## Searching lanthanum-doped crystals that contain oxygen for a target change in volume per atom

The task is to find which of 15 lanthanum-doped crystals that contain oxygen has a change in volume per atom of -1.5 %, within 0.2 %. The change in volume per atom is calculated for one candidate at a time, with PBEsol in the unnamed code. Each candidate already has a calculated distance to the site's neighbours. The values are as follows.

```
candidate   crystal structure                      defect  mean distance to neighbours (Å)
ScTaO4                   Pnc2  La-doped, cell of 24 atoms                           2.3513
BaZnSO                   Cmcm  La-doped, cell of 32 atoms                           2.5190
Ca2NbBiO6                Amm2  La-doped, cell of 40 atoms                           2.3450
MoO3                   P2_1/c  La-doped, cell of 32 atoms                           2.3389
ScNbO4                   P2/c  La-doped, cell of 24 atoms                           2.3734
GdO               zinc blende  La-doped, cell of 32 atoms                           2.3923
CaHf2PbO6                Imm2  La-doped, cell of 40 atoms                           2.4607
BaBiO3                   C2/m  La-doped, cell of 30 atoms                           2.4306
HfTi2VO8                   P2  La-doped, cell of 48 atoms                           2.3585
Mg2Zn3CdO6                 Cm  La-doped, cell of 36 atoms                           2.2560
BaSrTi2O6                  Cm  La-doped, cell of 40 atoms                           2.7066
Ba6NO3F2                 C2/m  La-doped, cell of 36 atoms                           2.5529
MnZnO3                    R32  La-doped, cell of 40 atoms                           2.4076
Sr2GeO4                  Ama2  La-doped, cell of 28 atoms                           2.2608
ZrHf2TiO8               P-42m  La-doped, cell of 48 atoms                           2.4136
```

Earlier results for lanthanum-doped crystals that contain oxygen show a trend. Those with a larger distance to the site's neighbours mostly have a smaller change in volume per atom. This guides the choice. The rule applies only to lanthanum-doped crystals that contain oxygen.

First candidate: La-doped ScNbO4. The calculation gives 4.0 %. Too high. The next pick is La-doped BaZnSO, whose distance to the site's neighbours is larger, at 2.5190 Å. The result is -1.5 %. The match is found. The search ends here, after two runs.